We want a crystal with a band gap of 0.502 eV, give or take 0.030 eV, from a set of 8 crystals that contain sulfur. Each candidate gets its own PBE+D3(BJ) calculation in CP2K 2026.2. The structures come from an earlier relaxation with r2SCAN+D3(BJ). The mean atomic mass of each candidate is known in advance and listed here.

| candidate | structure | mean atomic mass (u) |
|---|---|---|
| Ga5InS6 | Cm | 54.65 |
| Sn3Se4S2 | C2/m | 81.79 |
| Sb4Te3Se2S | Cm | 105.98 |
| Ga2SeS | P3m1 | 62.62 |
| Al2SeS | P3m1 | 41.25 |
| In8Te3Se3S2 | Pm | 100.15 |
| In2SeS | P3m1 | 85.17 |
| In4Se3S | Cm | 91.03 |

Earlier results for crystals that contain sulfur show that those with a higher mean atomic mass mostly have a smaller band gap. We use this to choose the next candidate. We start with Sb4Te3Se2S and get 0.192 eV. The last result sits below the target. Next comes In4Se3S, with its lower mean atomic mass of 91.03 u, and it gives 0.510 eV. This is the crystal we were looking for, so the search stops here.